Which strain along [100] under uniaxial stress puts the density of MgPbS2 (Pmmn) at 5.62 g/cm³, allowing 0.01 g/cm³ either way? Runs with PBEsol in Quantum ESPRESSO 7.5 provide the answer. The calculations could be run only at -2, -1, 0, +1 and +2 %.

The search begins at 0 %, which gives 5.65 g/cm³.

So far the value is too high. Physics tells us that stretching a crystal usually lowers its density. That points the search toward +1 %. The run there gives 5.62 g/cm³.

This result is close enough to the target of 5.62 g/cm³. The search is over after two runs.